The target was a band gap of 1.773 eV for GaInCu2Te4 (I-4), with a tolerance of 0.008 eV, and the setting to find was the strain along [001] under uniaxial stress. All runs used PBE0 in VASP 6.6.1. Before these runs, the structures had already been relaxed with PBEsol. I was limited to runs at -1.5, 0, +1.5 and +3 %, so no intermediate settings were tried.

The starting point was +1.5 %, and the run there gave 1.707 eV. This was too low. With only one result I could not tell which way to move, so the second run was at -1.5 %, giving 1.797 eV.

The last two runs, joined by a straight line, pointed to about -0.7 %. The closest setting I could use was 0 %, and it gave 1.769 eV. Since that was close enough to 1.773 eV, no further runs were needed.